Biaxial strain in the (001) plane and the density of Al3SbAs2 (Cm)

The question addressed here is at which biaxial strain in the (001) plane the density of Al3SbAs2 (Cm) comes to 3.830 g/cm³, allowing a deviation of 0.009 g/cm³. Calculations with PET-MAD-S 1.6, run in UPET 0.3.1, are used to answer it. Calculations in this data set can be run only at 0, +1, +2 and +3 %, and no intermediate settings are available.

Starting at 0 %, the value obtained is 3.904 g/cm³.
The value so far was too high, and since stretching a crystal usually lowers its density, the search moved to +1 %, which gave 3.855 g/cm³.
The previous step was in the right direction but too small. A run further on, at +3 %, returns 3.763 g/cm³.
A linear estimate from the last two runs places the target near +1.5 %, so the next run is made at the nearest available setting, +2 %. It yields 3.809 g/cm³.
Between the neighbouring settings +1 % and +2 % the result passes the target of 3.830 g/cm³, but neither of them lands within the tolerance, and no setting satisfies the search. The nearest result belongs to +2 %, with 3.809 g/cm³. Interpolating linearly between the two gives an estimate of about +1.5 %.

Each run mentioned in this section appears in the table below, arranged in the order of execution.

| strain (%) | density (g/cm³) |
|---|---|
| 0 | 3.904 |
| 1 | 3.855 |
| 3 | 3.763 |
| 2 | 3.809 |